Using PBEsol in VASP 6.6.1, we search for the biaxial strain in the (0001) plane at which the volume per atom of HgZnTe2 (R3m) comes to 31.495 Å³, allowing a deviation of 0.090 Å³. We can run the calculation only at -1.2, 0, +1.2 and +2.4 %.

The first run, at +2.4 %, gives 32.144 Å³. So far the value is too high. Given that stretching a crystal usually gives it more volume, the search turns to +1.2 %, where the calculation yields 31.665 Å³. The direction is correct, yet the step falls short. The next run, at -1.2 %, lies further on and yields 30.719 Å³. The target lies between the results at -1.2 % and at +1.2 %, so we run next at 0 %, between the two. It gives 31.190 Å³. The settings 0 % and +1.2 % are neighbours, and the target 31.495 Å³ lies between their results, yet neither result falls within the tolerance. The closer of the two is +1.2 %, with 31.665 Å³. A straight line between the two results reaches the target at about +0.8 %.